We are given 10 crystals of three elements and wish to find one whose band gap lies within 0.10 eV of 1.59 eV. The band gap is computed for a single candidate at a time, with PBEsol0 in PySCF 2.15.1. All geometries were taken from earlier relaxations with PBE.

We start from the following table, which gives the known mean atomic mass of each candidate.

| candidate | mean atomic mass (u) |
|---|---|
| CuAuI2 (P3m1) | 128.6 |
| Al4As3P (Amm2) | 45.5 |
| Al2GaSb3 (P3m1) | 81.5 |
| GaAlN2 (P3m1) | 31.2 |
| Ge2SeS (Pmm2) | 64.1 |
| SrTiO3 (cubic perovskite) | 36.7 |
| Al2GaAs3 (P3m1) | 58.1 |
| Al2GaN3 (P3m1) | 27.6 |
| Al2GaP3 (P3m1) | 36.1 |
| In2SbAs (P3m1) | 106.6 |

Among crystals of three elements, a higher mean atomic mass has mostly gone with a smaller band gap in earlier results, and this guides which candidate to try. Starting with In2SbAs, the calculation gives 0.65 eV. To bring the value up, we move to Al2GaSb3, whose mean atomic mass of 81.5 u is lower. Its result is 1.53 eV. The search is complete: Al2GaSb3 gives 1.53 eV, found after two runs.